The task: among 10 crystals that contain yttrium, find one whose volume per atom is 12.34 Å³, within 0.70 Å³. We run r2SCAN in VASP for one crystal at a time.

The mean atomic mass is already known for every candidate. Here it is:

```
candidate     structure  mean atomic mass (u)
LaYIn2O6         P4/mmm                    55
Y3GeN3O2           Fmm2                    46
Y2Sc2ZrHfO10         Cm                    44
RbYSO              Pmm2                    56
Y2Mg3Cd5           Amm2                    81
YNi3               R-3m                    66
YAgTe2          P-42_1m                   113
YSc2Al3N6          Amm2                    29
Y2ScInN4           P4mm                    49
YB2              P6/mmm                    37
```

Earlier results for crystals that contain yttrium show that those with a higher mean atomic mass mostly have a larger volume per atom. We use this to guide the choice.

1. We start with YNi3. The result is 14.12 Å³.
2. That is too high. So next we pick a crystal with a lower mean atomic mass: RbYSO, at 56 u. It gives 28.43 Å³.
3. The rule of thumb fails for RbYSO. Its result is further from the target. Other things matter besides the mean atomic mass. We go on. We are above the target. So we look for a lower mean atomic mass. YB2, at 37 u, gives 12.15 Å³.

It meets the target within the tolerance. We have found our crystal.